A hunt through crystals of space group Imm2 that contain oxygen for a given Young's modulus

Which of 14 crystals of space group Imm2 that contain oxygen has a Young's modulus of 43.4 GPa, within 8.0 GPa? We calculate the Young's modulus of one candidate at a time with rigid-ion Morse in LAMMPS 22 Jul 2025. The table below shows the volume per atom of every candidate, taken from earlier calculations.

```
candidate	volume per atom (Å³)
Mg2Zn3O5	11.839
Si3Sn2O10	27.575
MgZn6O7	11.720
SrSc2TiO6	12.527
Si3Ge2O10	23.807
Mg4Zn3O7	9.322
TiZn2Ni2SiO8	10.017
Mg2Zn2CoO5	9.338
MgSc2ZnAl2O8	10.716
SiGe2SnO8	9.744
MnZn2O3	12.354
SrCaSn2O6	12.934
Mg2Zn2SiSnO8	10.627
Mg3ZnCoO5	9.436
```

Earlier data on crystals of space group Imm2 that contain oxygen suggest that the volume per atom and the Young's modulus move apart: a larger volume per atom mostly comes with a lower Young's modulus. The choice of candidates follows this. The first candidate is TiZn2Ni2SiO8, and its Young's modulus comes out at 222.5 GPa. That is too high, so we pick a crystal with a larger volume per atom: Si3Ge2O10, with 23.807 Å³. It gives 68.3 GPa. A linear estimate from the last two results points to a volume per atom near 26.034 Å³. The closest candidate left is Si3Sn2O10, at 27.575 Å³, which yields 45.1 GPa. This is the crystal the search is after, found after three runs.